Which of 8 crystals that contain rhenium has a density of 8.93 g/cm³, within 0.10 g/cm³? Candidates are calculated one at a time with PBE+D3(BJ) using VASP 6.6.1.

Below is the mean atomic mass of each candidate, known before the search.

```
candidate   structure  mean atomic mass (u)
PtReSe2S2        P3m1                   101
TiReWMoS8        Pmm2                    64
ReMoSe3S         P3m1                    92
Ti2NbReS8        P3m1                    53
ReWSe4            P-1                   114
ReMo3TeS7          Cm                    69
ZrReS4          P-6m2                    68
Re2W2Se5S3       P3m1                   103
```

Candidates are chosen with one trend in mind. In earlier results for crystals that contain rhenium, those with a higher mean atomic mass mostly show a higher density. For Ti2NbReS8, the first candidate, the density is 4.83 g/cm³. The value is too low. The next crystal, Re2W2Se5S3, has a higher mean atomic mass of 103 u. The result is 9.15 g/cm³. The linear estimate for the mean atomic mass is about 100 u. Of the remaining crystals, PtReSe2S2 is closest, at 101 u. The value is 9.00 g/cm³. This matches the target of 8.93 g/cm³ within the tolerance. The search ends with this crystal.